Finding the thickness of a film with (0001) faces that gives Al2O3 (R-3c) a chosen mean nearest-neighbour distance

At which thickness of a film with (0001) faces does the mean nearest-neighbour distance of Al2O3 (R-3c) reach 1.815 Å, within 0.002 Å? Calculations with MACE-MPA-0 in MACE answer this. The choice is limited to 6.5, 8.7, 10.8 and 13 Å, since runs are possible only there.

The first result, at 6.5 Å, is 1.790 Å. Too low at the end of the range: the first run leaves only one side to search. Running 10.8 Å next gives 1.815 Å. That lies close enough to the target of 1.815 Å, and the search stops here.